We seek the share of Sb replaced by As at which AlGa4Sb5 (Imm2) attains a density of 4.888 g/cm³, within 0.020 g/cm³, using MACE-MPA-0 calculations in MACE. Calculations are, however, available only at 0, 40, 60, 80 and 100 %, so the answer must be drawn from these settings alone.

The calculation at 60 % returns 4.962 g/cm³. The value exceeds the target. Since one run alone does not reveal the direction of change, a further calculation is performed at 40 %, yielding 5.013 g/cm³. On a linear estimate, the target should be met at approximately 89 %. The closest setting on offer is 80 %, and there the result is 4.896 g/cm³. This falls within the tolerance, and the search concludes after three runs.